## ZrSiC2 (Cm): lattice parameter b against pressure

Which pressure brings the lattice parameter b of ZrSiC2 (Cm) to 3.213 Å? We accept results within 0.002 Å. Each run is done with GPAW 26.7.0 at the PBE level. Runs can be done at 0, 1.5, 3 and 6 GPa and nowhere else. Any answer has to come from one of these settings.

The search begins at 0 GPa, with a result of 3.248 Å.

The last result is too high. The relevant physics is that pressure usually shortens the lattice parameters. 1.5 GPa lies on the side this suggests. Its result is 3.239 Å.

A straight line through the last two runs reaches the target at about 5.8 GPa. The nearest available setting is 6 GPa, which gives 3.213 Å.

That is close enough to 3.213 Å. We stop after three runs.